The question here is which of 12 crystals that contain bromine has a volume per atom of 18.825 Å³, to within 0.700 Å³. We calculate the volume per atom for one candidate at a time with PET-MAD-S 1.6 in UPET 0.3.1. Below, each candidate is listed with its known mean atomic mass.

\begin{tabular}{lr}
\hline
candidate & mean atomic mass (u) \\
\hline
Cs2CdHgBr6 (P-3m1) & 105.8 \\
Cu2BrCl (Amm2) & 60.6 \\
Ca3AsBr3 (Pm-3m) & 62.1 \\
Na3ScBr4F2 (I4/mmm) & 47.2 \\
CuAg2Br3 (P-3m1) & 86.5 \\
Cs2AgSbBr6 (P4/mmm) & 97.5 \\
Cs2InAgBr6 (Fm-3m) & 96.8 \\
Mg2PBr (R3m) & 39.9 \\
Ca4BrClF6 (Pm) & 32.5 \\
Rb2PtBr6 (Fm-3m) & 93.9 \\
Na2InBr2Cl (P3m1) & 59.3 \\
Na2BrF (R-3m) & 36.2 \\
\hline
\end{tabular}

Previous results for crystals that contain bromine point to a trend: a higher mean atomic mass mostly comes with a larger volume per atom. The search follows this trend.

Starting with Cs2AgSbBr6, the result is 35.624 Å³.

This is above the target, so we move to a crystal with a lower mean atomic mass, namely Ca4BrClF6 (32.5 u), which gives 17.378 Å³.

From a straight line through the last two results, the mean atomic mass we want is about 37.7 u. The nearest remaining candidate is Na2BrF (36.2 u), giving 18.736 Å³.

The result meets the target of 18.825 Å³, so this is the crystal we wanted.